Aim: find the share of In replaced by Ga at which InP (zinc blende) has a transverse speed of sound of 3.440 km/s, within 0.060 km/s. Calculations with PBEsol in VASP. The calculations can be done at 0, 25, 50, 75 and 100 % and at no other settings.

Run 1, at 50 %, gives 2.992 km/s. With the value too low and only one run so far, the next run is at 25 %. It gives 2.790 km/s. Wrong direction. Run at 100 %, on the other side, gives 3.574 km/s. Between 50 % and 100 %: next setting 75 %, result 3.249 km/s. The target 3.440 km/s falls between the results of the neighbouring settings 75 % and 100 %. Neither is within tolerance. Best available: 100 %, 3.574 km/s. By linear interpolation the target would be reached near 90 %.